Among 10 crystals of space group R3m that contain sulfur, which one has a minimum direct gap of 1.202 eV, to within 0.090 eV? Candidates are calculated one after the other with r2SCAN in the unnamed plane-wave code. For all candidates, the mean atomic mass is available in advance. The values are as follows.

| candidate | mean atomic mass (u) |
|---|---|
| Cd2TeS | 96 |
| Sn4PbTe2S3 | 103 |
| AgGaS2 | 60 |
| TiZnCS | 39 |
| CuCSN | 30 |
| Cu3TeS3Cl | 56 |
| Be3CdSeS3 | 39 |
| Mg4CdSe2S3 | 46 |
| Cd2SeS | 84 |
| NbCu3Se3S | 69 |

Previous calculations on crystals of space group R3m that contain sulfur show a tendency for the minimum direct gap to be smaller when the mean atomic mass is higher. This tendency informs the choice of the next candidate.

The search begins with CuCSN. Its minimum direct gap is calculated to be 2.808 eV.

Since the result exceeds the target, the next candidate should have a higher mean atomic mass. Cd2SeS, at 84 u, is selected and yields 1.176 eV.

This crystal meets the criterion, and no further candidates need to be examined.